Out of 14 crystals that contain titanium, which one comes to a density of 6.36 g/cm³, within 0.30 g/cm³? We check the candidates one after another with PET-MAD-S 1.6+D3(BJ) in UPET.

Each candidate's mean atomic mass is known in advance, as the table shows:

```
candidate	structure	mean atomic mass (u)
Sr2ZrTiO6	Fm-3m	41.0
Sr2TiSnO6	Fm-3m	43.8
Sc2TiPbO6	R32	44.1
PbTiO3	cubic perovskite	60.6
SrCaZrTiO6	I-4	36.3
TiPtSi	Pnma	90.3
TiBr3Cl	P2	64.6
HfTiPb2O6	Pmm2	73.7
TiSiSn2O8	P3m1	36.8
TiSe5	Cmcm	73.8
Hf2TiSi3C6	Cm	46.8
TiSiS4	P-4m2	34.0
Hf2TiSnS8	Cm	65.0
TiSi2SnS8	P-42m	39.9
```

For crystals that contain titanium, earlier results show that mean atomic mass and density tend to rise together: a higher mean atomic mass mostly means a higher density. We use this to pick the next candidate.

1. The first candidate is Sr2TiSnO6, with a density of 5.79 g/cm³.
2. That is too low, so the next pick has a higher mean atomic mass: Hf2TiSi3C6, at 46.8 u. It gives 6.23 g/cm³.

That matches the target of 6.36 g/cm³, so this crystal is the one the search was after.